This search looks for a bulk modulus of 191.1 GPa, within 7.0 GPa, among 13 crystals of two elements. Each candidate is calculated in turn with MACE-MPA-0 in MACE 0.3.16. Previous calculations provide the volume per atom for all candidates. The table below collects them.

```
candidate     structure  volume per atom (Å³)
Fe7Pt              Cmmm                 12.55
BeO            wurtzite                  7.07
Ti2Mo5             C2/m                 15.87
CrAl5            P6_322                 14.67
AgMo5              P2/m                 16.05
ScAl2       cubic Laves                 18.29
TiMo2       cubic Laves                 16.68
Al2Ni      antifluorite                 15.20
Al2Ir            P4/mmm                 17.01
ScSe          rock salt                 20.34
TaAl12             Im-3                 16.83
Pt3Re            I4/mmm                 15.17
KAs2        cubic Laves                 24.22
```

The choice of candidates follows a trend in earlier results for crystals of two elements. There, a larger volume per atom mostly comes with a lower bulk modulus.

ScAl2 is calculated first. The result is 98.0 GPa.

This falls short of the target. The next candidate has a smaller volume per atom. We choose CrAl5, with 14.67 Å³, which yields 85.9 GPa.

CrAl5 does not follow the trend. Its result moves away from the target, so the volume per atom is not the sole guide. The search goes on. Since the value is below the target, we try BeO, with a smaller volume per atom of 7.07 Å³. This gives 186.8 GPa.

It matches 191.1 GPa within the tolerance. The search ends after three runs.